# Dependence of the work function of Au (fcc) on thickness of a film with (001) faces

Calculations with PBEsol in CP2K 2026.2 were used to find the thickness of a film with (001) faces at which Au (fcc) has a work function of 5.353 eV, within 0.010 eV. Structural relaxation was carried out earlier with a separate method, PBE. The calculations are limited to 4.2, 6.2, 8.3 and 10.4 Å.

The first run, at 4.2 Å, gave 5.541 eV. The search began at an extreme setting. That run gave a value above the target. All remaining candidates therefore lie on one side. The next run, at 8.3 Å, gives 5.278 eV.

Because the target lies between the results for 4.2 Å and 8.3 Å, we chose 6.2 Å in between. This run gave 5.357 eV. This meets the tolerance. In total, the search required three runs.